For Cs2PtBr6 (Fm-3m), which thickness of a film with (110) faces gives a band gap of 1.876 eV within 0.030 eV? Calculations with r2SCAN in VASP decide. Only the settings 3.9, 7.8, 11.7 and 15.6 Å are available for calculation.

The first run is at 15.6 Å and gives 1.564 eV. The starting setting was at one end of the range, and it fell short. Hence only settings on the opposite side are left, and 7.8 Å is tried next, giving 1.889 eV. That meets the target: 7.8 Å, with 1.889 eV, after two runs.